Searching crystals that contain magnesium for a target volume per atom

There are 11 crystals that contain magnesium to choose from. We want one with a volume per atom of 34.7 Å³, give or take 1.0 Å³. Each candidate is calculated in turn with r2SCAN in the unnamed code.

We already know the mean atomic mass of all candidates. Here it is.

| candidate | structure | mean atomic mass (u) |
|---|---|---|
| MgO2 | R-3m | 18.77 |
| MgIn2N2 | R-3m | 56.39 |
| MgO | NiAs type | 20.15 |
| MgGeSb2 | P-4m2 | 85.11 |
| MgI2 | CdI2 type | 92.70 |
| Mg2FeH6 | Fm-3m | 12.28 |
| MgTe | zinc blende | 75.95 |
| MgH2 | rutile | 8.77 |
| Mg2Si | antifluorite | 25.56 |
| MgZn7O8 | Cm | 38.12 |
| MgCdSe2 | R-3m | 73.66 |

Earlier results for crystals that contain magnesium show a pattern. Those with a higher mean atomic mass mostly have a larger volume per atom. This guides the choice of the next candidate. The first candidate is MgH2. Its volume per atom comes out at 10.0 Å³. The result is below the target. We turn to a crystal with a higher mean atomic mass: MgGeSb2, at 85.11 u. Its result is 31.5 Å³. That is too low. So the next crystal should have a higher mean atomic mass. We pick MgI2, with 92.70 u. It gives 34.0 Å³. This crystal is the one that was sought, and the search stops.